# Setting share of Sc replaced by In to reach a chosen lattice parameter a in ScN (rock salt)

For ScN (rock salt), the question is which share of Sc replaced by In yields a lattice parameter a of 4.5730 Å, within 0.0090 Å. The answer is sought through PBEsol calculations performed with the unnamed code. Only the settings 0, 25, 50, 75 and 100 % are accessible to the calculations.

The run at 100 % returns 4.6478 Å. An extreme setting was used for the first run, and the resulting value exceeded the target. The remaining settings all lie on one side of it. Of these, 75 % came next and gave 4.6102 Å. The straight line through the previous two results meets the target at about 50 %. Taking the nearest available setting, 50 %, the value obtained is 4.5668 Å. The value is sufficiently close to the target of 4.5730 Å, and the search is complete after three runs.

For reference, every run from the preceding account is given below in the sequence in which it was made.

```
share replaced (%),a (Å)
100,4.6478
75,4.6102
50,4.5668
```